To find the strain along [0001] under uniaxial stress at which the Fermi velocity of GePb2C (R3m) comes to 5.586 ×10⁵ m/s (within 0.010 ×10⁵ m/s), I ran WC calculations in SIESTA. The crystal structures had been relaxed with r2SCAN before these calculations. The available runs are at -1.5, -0.75, 0, +0.75 and +1.5 %, and computing at any other setting was not possible.

A first run at 0 % yields 5.681 ×10⁵ m/s. That is too high, and one run doesn't show which way to go, so the second run is at -0.75 %. It gives 5.591 ×10⁵ m/s. With that, the target is met within tolerance and no further runs are needed.